At what biaxial strain in the (0001) plane does WMoSe4 (P-6m2) reach a volume per atom of 20.19 Å³, to within 0.07 Å³? I run PBE+D3(BJ) calculations in GPAW 26.7.0 to answer that. I can run the calculations at 0, +1.5, +3 and +4.5 % and at no other settings.

I start at 0 % and get 19.74 Å³. At this point the result is too low, and stretching a crystal usually gives it more volume. That points to +3 %, and the run there gives 20.70 Å³.

A straight line through the last two results points to about +1.4 %. I run +1.5 %, the closest setting available, and it gives 20.22 Å³. This lies within the tolerance, so I stop the search.